We looked for a work function of 4.573 eV, within 0.030 eV, among 10 films that contain silicon. One candidate at a time was calculated with PBE in GPAW. The table below lists the mean nearest-neighbour distance of each candidate, taken from earlier calculations.

```json
[
  {"candidate": "MoSi2(0001)", "crystal structure": "P6_222", "film": "11.0 Å", "mean nearest-neighbour distance (Å)": 2.51},
  {"candidate": "CoNiSi4(101)", "crystal structure": "P4/mmm", "film": "6.2 Å", "mean nearest-neighbour distance (Å)": 2.30},
  {"candidate": "TiMoSi2Ge2(100)", "crystal structure": "C2", "film": "8.4 Å", "mean nearest-neighbour distance (Å)": 2.56},
  {"candidate": "TiMoSi2(100)", "crystal structure": "–", "film": "8 Å, Ti at the surface", "mean nearest-neighbour distance (Å)": 2.45},
  {"candidate": "SiGeC(010)", "crystal structure": "C2/m", "film": "5.1 Å", "mean nearest-neighbour distance (Å)": 1.77},
  {"candidate": "TiSi2(100)", "crystal structure": "Cmcm", "film": "8.9 Å", "mean nearest-neighbour distance (Å)": 2.49},
  {"candidate": "HfTiSi2(010)", "crystal structure": "P2_1/m", "film": "3.7 Å", "mean nearest-neighbour distance (Å)": 2.55},
  {"candidate": "RhSi(001)", "crystal structure": "P2_1/c", "film": "5.1 Å", "mean nearest-neighbour distance (Å)": 2.41},
  {"candidate": "Si2Ge2SnC(010)", "crystal structure": "Imm2", "film": "5.8 Å", "mean nearest-neighbour distance (Å)": 2.25},
  {"candidate": "Mg6SiGeSn(100)", "crystal structure": "Imm2", "film": "6.9 Å", "mean nearest-neighbour distance (Å)": 2.76}
]
```

Among films that contain silicon, a larger mean nearest-neighbour distance mostly goes with a smaller work function, according to earlier results. We use this to guide the search.

We started with Si2Ge2SnC(010), which gave 4.838 eV. The value was too high. The next candidate, TiSi2(100), has a larger mean nearest-neighbour distance of 2.49 Å, and it gave 4.487 eV. Since the value was below the target, we chose a crystal with a smaller mean nearest-neighbour distance. The choice was RhSi(001), at 2.41 Å, which gave 4.571 eV. It is therefore the crystal that was looked for. The search required three runs.